## Band gap of PbO (P4/nmm) as a function of biaxial strain in the (001) plane

We search for the biaxial strain in the (001) plane that brings the band gap of PbO (P4/nmm) to 1.10 eV within 0.01 eV, using PBE+D3(BJ) in GPAW. The setup permits calculations at -1.5, -1, -0.5 and 0 % and at no other settings.

The search begins at -1 %, which gives 1.14 eV. That lies above the target. One run cannot show which way to move, so the next run goes to -0.5 % and gives 1.17 eV.

A linear estimate from the last two results points to roughly -1.67 %, so the next run goes to -1.5 %, the closest available setting, and returns 1.10 eV. This is close enough to 1.10 eV to meet the tolerance, so no further runs follow.